Among 12 films with (10-10) faces, one with an ionisation energy of 5.16 eV, within 0.05 eV, is sought. Calculations use PBE in GPAW 26.7.0, one candidate per run. Candidate band gaps from earlier calculations are tabulated below.

| candidate | crystal structure | film | band gap (eV) |
|---|---|---|---|
| GaAs(10-10) | wurtzite | 3.5 Å | 1.654 |
| CdTe(10-10) | wurtzite | 16.1 Å | 1.085 |
| ZnO(10-10) | – | 11 Å, Zn at the surface | 0.897 |
| TiSiC2(10-10) | P6_3mc | 5.6 Å | 1.015 |
| CdSe(10-10) | – | 8 Å, Se at the surface | 1.326 |
| BaLiBi(10-10) | P-62m | 21.8 Å | 0.467 |
| SiGe3(10-10) | P6_3mc | 10.4 Å, H-capped | 0.787 |
| MgCd2Se3(10-10) | P6_3mc | 3.8 Å | 2.017 |
| AlAuO2(10-10) | P6_3/mmc | 5.1 Å | 0.337 |
| GaN(10-10) | wurtzite | 11.2 Å | 1.482 |
| Zn3Cd3TeSe3S2(10-10) | P31m | 12.6 Å | 1.518 |
| Na3ICl2(10-10) | P-3m1 | 11.0 Å | 3.143 |

For films with (10-10) faces, earlier results show that those with a larger band gap mostly have a higher ionisation energy. The next candidate is chosen on this basis.

Candidate 1: CdTe(10-10). Result: 5.29 eV.

The result is above the target, so the next candidate has a smaller band gap: TiSiC2(10-10), at 1.015 eV. It gives 5.17 eV.

This crystal is the one sought. The search is complete.